Goal: find which of 10 crystals of space group R3 has a minimum direct gap of 3.505 eV, within 0.100 eV. We calculate the minimum direct gap one candidate at a time with PBE0 in the unnamed code. The structures come from an earlier relaxation with PBE, a different method from the one used here.

Each candidate comes with a known mean atomic mass, as follows:

| candidate | mean atomic mass (u) |
|---|---|
| Mg2SiSnO6 | 29 |
| Ga3InO6 | 42 |
| HfTiGaCuO6 | 46 |
| AlGa3O6 | 33 |
| Mg2TiSiO6 | 22 |
| ScGa3O6 | 35 |
| Li2ZrTeO6 | 33 |
| ScHfTiCuO6 | 43 |
| HfTiInCuO6 | 50 |
| AlGaIn2O6 | 42 |

The choice follows a trend from earlier results: in crystals of space group R3, the mean atomic mass and minimum direct gap mostly move in opposite directions, so a higher mean atomic mass points to a smaller minimum direct gap.

1. We start with HfTiGaCuO6 and get 3.081 eV.
2. Below target, so a lower mean atomic mass is next: ScHfTiCuO6 (43 u) gives 3.484 eV.

That settles it. This crystal is the one sought, found after two runs.